Among 13 crystals that contain tin, we want the one that reaches an effective electron mass of 0.26 mₑ, within 0.02 mₑ. We compute the effective electron mass with GLLB-SC in GPAW 26.7.0, one crystal after another. The structures we start from come out of an earlier relaxation with PBE, not with the method used here. We know the minimum direct gap of every candidate from earlier calculations. The table shows them.

\begin{tabular}{lr}
\hline
candidate & minimum direct gap (eV) \\
\hline
SiGeSnN4 (Pm) & 2.91 \\
HfGeSn2O8 (Imm2) & 3.51 \\
CsRbSnBr2Cl4 (I-4m2) & 3.98 \\
HfSnS4 (Imma) & 1.20 \\
Si9SnC2 (P3) & 1.62 \\
Si5SnC6 (P31m) & 4.05 \\
Si2SnO6 (C222) & 6.17 \\
Si4Sn (Cm) & 0.84 \\
PtSn3S8 (R-3m) & 2.02 \\
Sn3N4 (I-43d) & 0.98 \\
SrTiSnPbO6 (R3m) & 5.05 \\
Ge3SnTe2SeS (Pm) & 1.34 \\
Hf2SnN4 (Imma) & 3.17 \\
\hline
\end{tabular}

Among crystals that contain tin, a larger minimum direct gap mostly goes with a larger effective electron mass, judging by earlier results. That guides our choice here. We start with Si2SnO6, and its effective electron mass comes out at 0.71 mₑ. Since we're above the target, we try Si9SnC2, with its smaller minimum direct gap of 1.62 eV. It gives 0.30 mₑ. A straight line through the last two results puts the target at a minimum direct gap of about 1.18 eV. Of the crystals left, HfSnS4 comes nearest, at 1.20 eV, and gives 0.24 mₑ. So this is the crystal we are looking for, and we stop after three runs.